### Searching crystals of three elements for a given elastic constant C12

To find a crystal with an elastic constant C12 of 108 GPa, within 4 GPa, candidates from a set of 10 crystals of three elements are calculated one by one. The calculations use PET-OMat-S in UPET 0.3.1.

The table below lists the volume per atom of each candidate, taken from earlier calculations.

```
candidate              volume per atom (Å³)
AlGa5N6 (R3)                          11.56
Fe5Ni3Pt2 (P4/mmm)                    12.23
TiTaN (P3m1)                          12.96
Mn3CuAg2 (P3m1)                       14.71
Ti2CrN3 (P-3m1)                        9.32
Na3AuCl4 (I4/mmm)                     22.70
BaPb2S3 (P-3m1)                       29.23
NbMnFe4 (P-6m2)                       12.40
Al2CuAg (R3m)                         15.50
ZrCoAs (half-Heusler)                 16.57
```

Among crystals of three elements, earlier results suggest that the elastic constant C12 mostly falls as the volume per atom rises. The search uses this to choose the next candidate.

1. The search starts with ZrCoAs, whose elastic constant C12 turns out to be 72 GPa.
2. Too low, so the next choice is AlGa5N6, whose volume per atom is smaller (11.56 Å³). The result is 106 GPa.

This is the crystal that was looked for, found after two runs.